At what biaxial strain in the (0001) plane does Ga2PN (P3m1) arrive at an in-plane stress of 4.11 GPa, give or take 0.50 GPa? The search below answers this with PET-OMAD-S calculations in UPET. Runs are available at -3, -1.5, +1.5 and +3 % and at no other settings.

To begin with, a run at -1.5 % gives -3.31 GPa. It is known that more stretching needs more tensile stress. Since the value found so far is too low, the search shifts accordingly to +3 %, where the result is 5.57 GPa. With the target caught between -1.5 % and +3 %, a run at +1.5 % is the natural next step. It yields 2.90 GPa. No available setting delivers the target of 4.11 GPa within the tolerance. It lies between the results of the neighbouring settings +1.5 % and +3 %, of which +1.5 % is closer at 2.90 GPa. Drawing a straight line between those two results suggests the target would be met at around +2.2 %.